Pressure required for a target basal-plane lattice thermal conductivity at 300 K of ScBO3 (R-3c)

Target: a basal-plane lattice thermal conductivity at 300 K of 17.02 W/(m K) for ScBO3 (R-3c), within 0.07 W/(m K), set by pressure. Runs use PET-MAD-S 1.6 in UPET 0.3.1. Runs can be performed at 0, 1.5, 3 and 4.5 GPa and at no other setting.

The first run, at 0 GPa, gives 15.70 W/(m K). The first run used an extreme setting and gave a value that is too low, which leaves settings on one side only. The next is 1.5 GPa, giving 16.35 W/(m K). By a straight line through the last two results, the target lies at about 3.0 GPa. Run at the nearest setting, 3 GPa: 16.79 W/(m K). The change went the right way but not far enough. At 4.5 GPa, further on, the result is 17.04 W/(m K). The target of 17.02 W/(m K) is met at 4.5 GPa with 17.04 W/(m K), after four runs. Between the runs, interpolation gives 17.02 W/(m K) at about 4.38 GPa.

All runs described above, in order of execution:

| pressure (GPa) | basal-plane lattice thermal conductivity at 300 K (W/(m K)) |
|---|---|
| 0 | 15.70 |
| 1.5 | 16.35 |
| 3 | 16.79 |
| 4.5 | 17.04 |